At which strain along [010] under uniaxial stress does the band gap of LaTaN2O (Fmmm) come to 1.757 eV, within 0.010 eV? Calculations with HSE06@PBE, carried out in GPAW 26.7.0, are used to answer this. All calculations use crystal structures that had previously been relaxed with r2SCAN. Only the settings -2, -1, 0, +1 and +2 % are available for the runs.

Starting at +1 %, the calculation gives 1.784 eV.

As the value exceeds the target and one point gives no direction, a second calculation is carried out at +2 %. It yields 1.750 eV.

This lies within the tolerance of the target value, and no further runs are needed.